**Maximum zone-centre phonon frequency without LO shift of crystals that contain ruthenium: selection of a candidate**

The question is which of 14 crystals that contain ruthenium has a maximum zone-centre phonon frequency without LO shift within 20.00 cm⁻¹ of 719.86 cm⁻¹. PET-MAD-S 1.6 calculations in UPET 0.3.1 are done for one candidate at a time.

For each candidate, the mean nearest-neighbour distance is already known from earlier calculations and is shown in the table.

```
candidate          mean nearest-neighbour distance (Å)
Ru2SnSeS2 (Pc)                                  2.3779
RuSi (P2_13)                                    2.3773
NbRu11 (R32)                                    2.6415
MgRuP2 (R3m)                                    2.2965
Cu2RuMo (P4/mmm)                                2.5757
TiNbRu2O8 (P2/m)                                1.9702
Ru2Mo3N5 (P-6m2)                                2.1058
RuMo2 (I4/mmm)                                  2.6610
Ga4Ru3 (C2/m)                                   2.5215
PdRuSiGe (P2_1)                                 2.4714
AlCu2Ru (P-3m1)                                 2.5862
Nb2RuWN3 (Imm2)                                 2.1167
PaInRu2 (Heusler)                               2.8625
RuSi2 (fluorite)                                2.4363
```

The choice was guided by earlier results for crystals that contain ruthenium, in which a larger mean nearest-neighbour distance mostly comes with a lower maximum zone-centre phonon frequency without LO shift.

The search begins with RuSi2, which gives 255.18 cm⁻¹.

The value is under the target. Next is Ru2Mo3N5, whose mean nearest-neighbour distance is smaller, at 2.1058 Å. The result is 667.31 cm⁻¹.

The value is below the target, and TiNbRu2O8, with a smaller mean nearest-neighbour distance of 1.9702 Å, is tried next. It gives 712.69 cm⁻¹.

TiNbRu2O8 meets the target with 712.69 cm⁻¹.